**Selection from crystals that contain tungsten by basal-plane Drude plasma energy**

The aim was to find which of 11 crystals that contain tungsten had a basal-plane Drude plasma energy of 2.399 eV, within 0.200 eV. The basal-plane Drude plasma energy was calculated for one candidate at a time with r2SCAN in the unnamed code. Values of the Fermi velocity from earlier calculations are given below for all candidates.

| candidate | structure | mean Fermi velocity (×10⁵ m/s) |
|---|---|---|
| WMoB | P3m1 | 6.107 |
| TaWN | P3m1 | 6.297 |
| TiAgRuW | P4mm | 3.646 |
| Ta3W | P4/mmm | 5.777 |
| AgIr2W | P4/mmm | 5.530 |
| WMoSiGe | P3m1 | 4.324 |
| WMoGe | P3m1 | 2.993 |
| NbAlRhW | P4mm | 3.102 |
| TiWC | P3m1 | 2.333 |
| VWC2 | P-3m1 | 3.441 |
| AlWAsC | P3m1 | 6.375 |

For crystals that contain tungsten, a higher Fermi velocity had mostly gone with a higher basal-plane Drude plasma energy in earlier results, and this was used to decide which candidate to try.

The first candidate was Ta3W, with a basal-plane Drude plasma energy of 8.043 eV. This was too high, so a crystal with a lower Fermi velocity came next: TiWC, whose Fermi velocity was 2.333 ×10⁵ m/s. It gave 1.498 eV. By a straight line through the last two points, the target lay at a Fermi velocity of about 2.807 ×10⁵ m/s. Among the remaining candidates WMoGe was nearest (2.993 ×10⁵ m/s) and gave 4.213 eV. Across three runs, the best result was 1.498 eV, obtained for TiWC. The results and the rule guiding the search indicated that the wanted crystal should have a Fermi velocity between 2.333 ×10⁵ m/s and 2.993 ×10⁵ m/s. Since no untried candidate lay in that range, the search was ended there.